### Selecting from crystals that contain aluminium by Young's modulus

One candidate at a time, calculations with PET-MAD-S 1.6 in UPET 0.3.1 determine the Young's modulus until one of 16 crystals that contain aluminium gives 64.27 GPa within 10.00 GPa.

Earlier calculations give the formation energy of each candidate, as the following table lists.

```
candidate            formation energy (eV/atom)
AlGa5As3P3 (Cm)                         -0.4998
ZrAl4Cu (Cmme)                          -0.0571
MgAl2InSi2 (Pmn2_1)                      0.0747
YAlN2 (P-4m2)                           -1.4519
ScAl4Ga3N8 (Pm)                         -1.2822
Hf4AlGa (P4/mcc)                        -0.3939
HfTaAl4 (F-43m)                         -0.4038
AlGa4As2P3 (R3m)                        -0.5246
Al3Ga3BiSb3As2 (Cm)                     -0.2873
Al3In3Sb5As (P3m1)                      -0.2488
Al4SbAsP2 (Cm)                          -0.5277
Al2GaB3N6 (P31m)                        -0.9422
TiAl3N4 (P-43m)                         -1.5239
Al3Ga2InSb6 (P31m)                      -0.2346
AlGa2InSbAs3 (Pm)                       -0.3869
Lu2ScAl9 (P-3m1)                        -0.4466
```

Among crystals that contain aluminium, a higher formation energy mostly goes with a lower Young's modulus, according to earlier results. The search uses this to choose candidates.

The search starts with AlGa4As2P3, whose Young's modulus comes out at 111.72 GPa.

Too high. A candidate with a higher formation energy follows, namely Al3Ga3BiSb3As2 at -0.2873 eV/atom, and yields 78.95 GPa.

By a linear estimate, the target corresponds to a formation energy of about -0.1810 eV/atom. Of the candidates left, Al3Ga2InSb6 with -0.2346 eV/atom comes closest and returns 68.32 GPa.

This crystal meets the target of 64.27 GPa, so no further candidate follows.